The question here is which of 13 crystals that contain niobium has a mean nearest-neighbour distance of 2.7599 Å, within 0.0100 Å. The mean nearest-neighbour distance is calculated with rev-vdW-DF2 in Quantum ESPRESSO, for one candidate at a time. Each candidate's mean atomic mass is known beforehand, as the following table shows.

| candidate | mean atomic mass (u) |
|---|---|
| NbMo3Te8 (P-6m2) | 116.8 |
| TaNbW2Se8 (P-6m2) | 106.1 |
| Hf3NbTe6Se2 (P3m1) | 129.3 |
| NbReTe2S2 (P-6m2) | 99.7 |
| NbWP2Br2 (P-6m2) | 83.1 |
| NbReTe2Se2 (P-6m2) | 115.4 |
| ScNbF8 (Amm2) | 29.0 |
| NbCrAs2Cl2 (P-6m2) | 60.9 |
| NbTl3P2Cl2 (Fmm2) | 104.9 |
| Nb2Te2SeS (P3m1) | 92.0 |
| NbReW2Te8 (Pmm2) | 139.0 |
| NbReW2Se8 (Pmm2) | 106.5 |
| NbSbI (P-6m2) | 113.9 |

The candidates are chosen with a rule drawn from earlier results for crystals that contain niobium, in which those with a higher mean atomic mass have mostly shown a larger mean nearest-neighbour distance. Taking TaNbW2Se8 as the first candidate, we obtain a mean nearest-neighbour distance of 2.5736 Å. As the last result is too low, we move to Hf3NbTe6Se2, whose mean atomic mass is higher at 129.3 u, and obtain 2.8071 Å. On a linear estimate from the last two results, the target corresponds to a mean atomic mass of roughly 124.6 u. The closest remaining candidate is NbMo3Te8, at 116.8 u, which yields 2.7566 Å. The value lies within the tolerance, so this is the crystal the search was meant to find.